The question is which pressure brings the change in volume per atom of ScAl2GaN4 (Cm) to -4.08 %, within 0.20 %. It is answered with PBE in VASP. Values are available at 2.5, 5, 7.5 and 10 GPa. Other settings have no entries.

First run: at 2.5 GPa, -1.43 %. At the end setting of the first run, the value was too high. So the search can only move one way. 5 GPa comes next, with a result of -2.77 %. The last two runs give a linear estimate of about 7.4 GPa. The next run is at 7.5 GPa, the nearest available setting. It gives -4.02 %. The target is met within the tolerance. The search ends after three runs.

All runs from this search are listed below in the order they were made.

```
pressure (GPa)  change in volume (%)
2.5                            -1.43
5                              -2.77
7.5                            -4.02
```